Matching a chosen formation energy within a set of crystals that contain tellurium

We calculate the formation energy of 11 crystals that contain tellurium with PBE+D3 in SIESTA, one candidate at a time, until one comes within 0.0100 eV/atom of -0.5600 eV/atom. To guide the choice, here is the known mean atomic mass of each candidate.

| candidate | mean atomic mass (u) |
|---|---|
| Zn3Cd5Te8 (Cm) | 111 |
| Ga8Te3Se3S2 (Pm) | 78 |
| Cd4Hg3Te6Se (Cm) | 135 |
| MgZn2HgTe4 (P-4m2) | 108 |
| Ga4TeSe2S (P3m1) | 75 |
| BiSbTe2Se (P2/m) | 133 |
| MgZnCd2Te4 (P222_1) | 103 |
| Cd5Hg3Te8 (Cm) | 137 |
| Hg8Te2Se3S3 (P3m1) | 137 |
| In3Sb3Te8Se (Cm) | 121 |
| BiSbTe2Se (Cm) | 133 |

The search draws on a trend seen in earlier results for crystals that contain tellurium: a higher mean atomic mass mostly comes with a higher formation energy. For Hg8Te2Se3S3, the first candidate, we get -0.2600 eV/atom. The result is above the target. Next is Ga8Te3Se3S2, whose mean atomic mass is lower at 78 u, and it comes out at -0.5305 eV/atom. Above target. Going to a lower mean atomic mass, we calculate Ga4TeSe2S (75 u) and get -0.5631 eV/atom. This is the crystal we were looking for, and the search ends here.